**Finding a crystal with a target work function among films that contain aluminium**

The task is to pick, from 10 films that contain aluminium, a crystal whose work function is 3.91 eV, within 0.05 eV. The work function is computed with r2SCAN+D3(BJ) in the unnamed code, one candidate after another. From earlier calculations, the mean nearest-neighbour distance of each candidate is already known:

```
candidate        crystal structure                    film  mean nearest-neighbour distance (Å)
TaAlSi(001)                      –  8 Å, Al at the surface                               2.6644
Ti2AlO5(001)                  Cmcm                  19.3 Å                               1.8602
Zn2Al7(10-10)                P-31m                   8.5 Å                               2.6921
TiAlCu2(110)               Heusler                   4.2 Å                               2.5259
Hf2AlPt2Sb(110)              I-42d                   8.8 Å                               2.5985
HfAl2(10-10)              P6_3/mmc                   4.5 Å                               2.6992
Ti4Al5Ag(110)               P4/mmm                   8.0 Å                               2.7537
LiAl(110)                    Fd-3m                  15.7 Å                               2.6993
ZrAl3(100)                  I4/mmm                   6.0 Å                               2.8200
Sc4AlGaN6(010)                C2/m                   4.6 Å                               2.0932
```

Earlier results show that, for films that contain aluminium, those with a larger mean nearest-neighbour distance mostly have a larger work function. The choice of candidates follows this.

The first candidate, TaAlSi(001), gives 3.10 eV.

The value is below the target. A crystal with a larger mean nearest-neighbour distance is needed, so I took ZrAl3(100) (mean nearest-neighbour distance of 2.8200 Å), and it gives 4.37 eV.

From a straight line through the two most recent results, the target should sit at a mean nearest-neighbour distance of about 2.7636 Å. The best match left is Ti4Al5Ag(110) at 2.7537 Å, giving 4.23 eV.

This is too high. Going to a smaller mean nearest-neighbour distance leads to Zn2Al7(10-10), at 2.6921 Å, which gives 3.89 eV.

That is within tolerance, so this crystal is the answer to the search.